# Finding the biaxial strain in the (0001) plane that gives CaGaGeH (P3m1) the wanted minimum direct gap

We look for the biaxial strain in the (0001) plane that gives CaGaGeH (P3m1) a minimum direct gap of 1.6 eV, within 0.1 eV. Each run is an r2SCAN calculation in GPAW 26.7.0. You can run the calculation at -1, 0, +1 and +2 %, but at no other setting.

First we calculate at 0 %. This gives 1.4 eV. Too low. With only one run, the direction is unknown. So we try +1 % next and get 1.1 eV. A straight line through the last two runs reaches the target at about -0.7 %. The nearest available setting is -1 %. It gives 1.6 eV. This is within the tolerance, so the search ends.